# A target estimated Vickers hardness among crystals of four elements

Which of 9 crystals of four elements has an estimated Vickers hardness of 9.7 GPa, within 0.2 GPa? We calculate the estimated Vickers hardness for one candidate at a time with PET-MAD-S 1.6 in UPET 0.3.1.

The table below summarizes what earlier calculations give for the mean nearest-neighbour distance of each candidate.

```
candidate    structure  mean nearest-neighbour distance (Å)
Al2In4Sb5P        P3m1                                2.674
In5SbAs3P          R3m                                2.633
GaInSbP           Pmm2                                2.525
Ga5SbAs2P2        Imm2                                2.438
Al2Ga2SbAs3        R3m                                2.478
In3BAs2P2           Cm                                2.314
Al2Ga2SbP3        Amm2                                2.407
Si5GeSnC5           Pm                                1.955
InBAsP            Pmm2                                2.204
```

Looking at earlier results for crystals of four elements, a larger mean nearest-neighbour distance usually comes with a lower estimated Vickers hardness. The search makes use of this. The search opens with Al2In4Sb5P, and its estimated Vickers hardness is 3.5 GPa. Since the result is below the target, the next candidate should have a smaller mean nearest-neighbour distance. We pick In3BAs2P2 (2.314 Å), which gives 4.2 GPa. With the result below the target, we try Si5GeSnC5, whose mean nearest-neighbour distance of 1.955 Å is smaller. Its result is 18.9 GPa. A linear estimate through the two most recent results gives a mean nearest-neighbour distance of about 2.180 Å. Of the candidates still available, InBAsP lies nearest at 2.204 Å, and its result is 6.8 GPa. Where does this leave the search? Judging by the results and the rule used to choose candidates, the wanted mean nearest-neighbour distance lies between 1.955 Å and 2.204 Å. None of the remaining candidates sits in that window, so the search ends after four runs. The best we found was 6.8 GPa for InBAsP.